# A search for formation energy among crystals that contain aluminium

Here we search 12 crystals that contain aluminium for a formation energy of −1.06 eV/atom, to within 0.07 eV/atom. Each candidate is calculated in turn with r2SCAN, using the unnamed plane-wave code. The table below gives the known mean atomic mass of each candidate.

```
candidate    structure  mean atomic mass (u)
Sc3AlN4         P4/mmm                    27
Sc2AlN3          P-3m1                    26
AlNi4Ge3         Im-3m                    60
Al2Ga3InP6          P1                    47
AlGa5Sb2As4         P1                    77
AlIn3PN3          P3m1                    56
GaAlP2           I-42d                    40
TiTa2Al         P4/mmm                   109
YAl2Ga3N6         P3m1                    36
VAlMoGe3            Cm                    65
Al8NiCuMo2      P4/mmm                    44
LaAl2As2         P-3m1                    69
```

For crystals that contain aluminium, earlier data suggest the mean atomic mass and the formation energy mostly rise together: a higher mean atomic mass usually means a higher formation energy. This steers the search.

For the first candidate, Al2Ga3InP6, the calculated formation energy is −0.56 eV/atom. Above target. Next is Sc3AlN4, chosen for its lower mean atomic mass (27 u), and it gives −1.91 eV/atom. The last two results, taken on a straight line, suggest a mean atomic mass of roughly 40 u. Nearest to that among the rest is GaAlP2 (40 u), giving −0.63 eV/atom. By a straight line through the two latest points, the target corresponds to a mean atomic mass of about 36 u. We pick YAl2Ga3N6, at 36 u, and get −1.02 eV/atom. This is the crystal we were looking for, found after four runs.